Determination of the biaxial strain in the (001) plane that gives Ge3SnO8 (C2/m) a prescribed volume per atom

The question considered here is at which biaxial strain in the (001) plane the volume per atom of Ge3SnO8 (C2/m) reaches 10.34 Å³, to within 0.01 Å³. It is answered by calculations with PBE in VASP 6.6.1. The available settings are restricted to -1, -0.5, 0, +0.5 and +1 %, and no intermediate values can be computed.

The initial run is made at 0 %. It gives 10.43 Å³. The value obtained so far is too high. Since stretching a crystal usually gives it more volume, the next run is made at -1 %, which gives 10.34 Å³. This result agrees with the target of 10.34 Å³ within the tolerance, and the search ends after two runs.